## Selection of crystals of three elements by longitudinal speed of sound

Which of 12 crystals of three elements has a longitudinal speed of sound of 3.911 km/s, to within 0.100 km/s? To answer this, the longitudinal speed of sound is calculated for individual candidates in turn, using MACE-MPA-0 in MACE.

The mean atomic masses of the candidates are known beforehand and are tabulated below.

| candidate | mean atomic mass (u) |
|---|---|
| Li2HfN2 (P-3m1) | 44.1 |
| NiCuSn2 (P3m1) | 89.9 |
| Si5GeSn2 (Cm) | 56.3 |
| MgSnN2 (I-42d) | 42.8 |
| Ga5Sb4As (Imm2) | 91.1 |
| Al2Co2Cu (P3m1) | 47.1 |
| Ni5PdGe3 (Amm2) | 68.6 |
| Al8CuAg3 (C222) | 50.3 |
| Co3CuTe4 (P2/m) | 93.8 |
| Ta12GaGe3 (Fm-3) | 153.7 |
| VSnO4 (P-42_1m) | 38.9 |
| CrMoN2 (R-3m) | 44.0 |

The selection relies on a trend seen in earlier results for crystals of three elements: those with a higher mean atomic mass mostly have a lower longitudinal speed of sound.

The initial candidate is Al2Co2Cu, which gives 5.690 km/s.

To lower the result, the next crystal has a higher mean atomic mass: Co3CuTe4, at 93.8 u. Its calculation gives 3.948 km/s.

This is the crystal in question, and no further candidates are examined.